The question is which of 8 crystals that contain indium reaches a band gap of 1.21 eV to within 0.10 eV. Candidates are calculated one after another with rSCAN in VASP. Structural relaxation preceded these calculations and was done with PBEsol. The candidates with their known mean atomic mass are as follows.

```
candidate,structure,mean atomic mass (u)
NbIn2Ni9,P4/mmm,70.90
InSn2SbSe5,Cm,96.54
InCuAu2Sn4,Pmn2_1,130.89
GaInSbAs,P3m1,95.31
Al2GaInO6,R3,33.45
YSc4InN6,C2/m,38.97
In2SiGeO7,Cm,40.21
AlGa2InAsP3,Imm2,56.14
```

Earlier results for crystals that contain indium show that those with a higher mean atomic mass mostly have a smaller band gap. This guides the choice of candidates. Candidate 1: In2SiGeO7. Result: 3.15 eV. The result exceeds the target. The next candidate therefore has a higher mean atomic mass: GaInSbAs (95.31 u), which gives 0.00 eV. On a linear estimate the target corresponds to a mean atomic mass of about 74.14 u. Among those left, NbIn2Ni9 lies closest with 70.90 u. Its result is 0.00 eV. Below target. Next: AlGa2InAsP3, lower mean atomic mass (56.14 u). Result: 1.20 eV. The search stops at AlGa2InAsP3, whose result of 1.20 eV meets the target. Total: four runs.